**Screening of point defects in crystals that contain cadmium for a given defect formation energy**

From a set of 9 point defects in crystals that contain cadmium, a crystal with a defect formation energy of 2.027 eV, within 0.100 eV, is to be found. For this, PBE calculations in SIESTA are carried out on one candidate after another. Values of the outward shift of the neighbours from earlier calculations are available for all candidates and are collected below.

```
candidate  crystal structure                                               defect  mean outward shift of neighbours (Å)
ZnCd3S4                 P3m1           Cd vacancy (site 2 of 3), cell of 31 atoms                                 −0.16
Zn2CdO3                 P3m1           Zn vacancy (site 2 of 2), cell of 23 atoms                                  0.20
CdZnS2                  P3m1  S vacancy (next to 1 Cd and 3 Zn), cell of 35 atoms                                 −0.07
Cd4SeS3                P-43m                   S-on-Se antisite, cell of 32 atoms                                 −0.09
CdF2                       –                   F vacancy, sheet, cell of 35 atoms                                  0.14
CdPb5TeS5                 Cm           Pb vacancy (site 5 of 5), cell of 23 atoms                                  0.19
CdS              zinc blende                          S vacancy, cell of 31 atoms                                 −0.29
Cd4Te2SeS               P3m1          Cd vacancy (next to 4 Te), cell of 31 atoms                                 −0.33
Zn2CdSeS2               P3m1  S vacancy (next to 1 Cd and 3 Zn), cell of 23 atoms                                 −0.21
```

Among point defects in crystals that contain cadmium, earlier results indicate that a larger outward shift of the neighbours mostly goes with a higher defect formation energy. The search uses this as a guide.

For the S vacancy in CdZnS2, the first candidate, the result is 3.351 eV. To bring the result down, a candidate with a smaller outward shift of the neighbours is needed. The next calculation is for the S vacancy in Zn2CdSeS2, with an outward shift of the neighbours of −0.21 Å, and gives 3.713 eV. With the S vacancy in Zn2CdSeS2, the search moved away from the target rather than toward it, in contradiction to the rule of thumb. Evidently more than the outward shift of the neighbours is involved. The search is carried on from here. Since the value exceeds the target, the next candidate should have a smaller outward shift of the neighbours. The calculation for the Cd vacancy in Cd4Te2SeS, whose outward shift of the neighbours is −0.33 Å, gives 1.958 eV. This crystal is therefore the one sought, and the search ends here.